Finding the biaxial strain in the (0001) plane that gives VAlHN2 (P-6m2) a target density

The task is to find the biaxial strain in the (0001) plane at which VAlHN2 (P-6m2) has a density of 3.89 g/cm³, to within 0.01 g/cm³. The calculations use PBEsol in VASP 6.6.1. Our choice is restricted to -1, 0, +1 and +2 %, because these are the only settings at which a run can be done.

Our first calculation is at 0 %. It gives 4.04 g/cm³.

The current value is too high, and since stretching a crystal usually lowers its density, we choose +2 % for the next run. It yields 3.89 g/cm³.

With this, we are within the tolerance of the target, and no further runs are needed.